**Finding the biaxial strain in the (0001) plane at which PdTe (NiAs type) reaches a target strain normal to the plane**

At which biaxial strain in the (0001) plane does the strain normal to the plane of PdTe (NiAs type) come to -1.44 %, within 0.20 %? This was determined from LDA calculations in GPAW. Only the settings -1.5, -0.75, +0.75 and +1.5 % are accessible in the present set of runs.

A first calculation at -0.75 % results in 0.79 %.

At this stage the result was too high. It is known that a crystal that is stretched in a plane usually gets thinner across it, so +1.5 % was chosen next, giving -1.41 %.

The result agrees with the target of -1.44 % within the tolerance, so the search stopped here.